There are 9 films that contain tin to choose from. We want one whose ionisation energy is 7.5 eV, to within 0.1 eV. The ionisation energy is calculated for each candidate in turn, with CP2K at the PBE+D3 level. The geometries come from an earlier relaxation with PBE. Earlier calculations cover the band gap of each candidate. The values are collected in this table.

```
candidate       crystal structure             film  band gap (eV)
Ge5Sn(11-20)                 P3m1  6.3 Å, H-capped          0.968
CdSnSbP(11-20)                R3m            4.4 Å          0.981
Ge2SnN4(010)               P2_1/m            6.4 Å          0.555
GeSnO4(110)                I4_1md            4.7 Å          1.891
SnO2(100)                    I4/m           16.2 Å          0.579
MgSnO2(100)                P4/nmm            9.3 Å          1.069
SrSnO3(001)                  Pnma            8.7 Å          1.012
SnCO4(100)                    I-4            9.7 Å          2.001
SnSiO4(100)               P-42_1m            9.1 Å          1.764
```

Among films that contain tin, a larger band gap mostly goes with a higher ionisation energy. This comes from earlier results. It helps us pick the next candidate.

The first candidate is GeSnO4(110). Its ionisation energy comes out as 8.3 eV. Since the value is too high, we look for a smaller band gap. SnSiO4(100) has 1.764 eV. It gives 7.5 eV. This crystal meets the target of 7.5 eV within the tolerance. We stop here, after two runs.